The aim was to find which of 10 crystals that contain hafnium had a band gap of 0.626 eV, within 0.100 eV. The band gap was calculated with PBE in CP2K 2026.2 for one candidate at a time. Previously calculated values of the formation energy for the candidates were as follows.

```
candidate,structure,formation energy (eV/atom)
HfTiZn2Cu4Se8,C2,-0.6358
Ba2Hf3PbO9,P4/mmm,-3.1590
Sr7CaHf8O24,Pm-3m,-3.4135
SrHfP6,Cm,-0.4272
HfPt5,F-43m,-0.5212
Hf6Al2CN,C2/m,-0.8485
HfSnS4,I4_1/a,-0.8276
Hf2Ta2NbC5,Imm2,-0.8671
Hf2Nb2SiN5,Immm,-1.0424
Y2Hf2InN5,R-3m,-1.4340
```

Earlier work on crystals that contain hafnium had shown a general tendency for a higher formation energy to accompany a smaller band gap, and the search followed this tendency.

For Hf6Al2CN, the first candidate, the calculated band gap was 0.000 eV. As the value fell short of the target, the next candidate was Y2Hf2InN5, whose formation energy was lower at −1.4340 eV/atom. The result was 0.648 eV. The crystal was therefore the one sought, and the search concluded.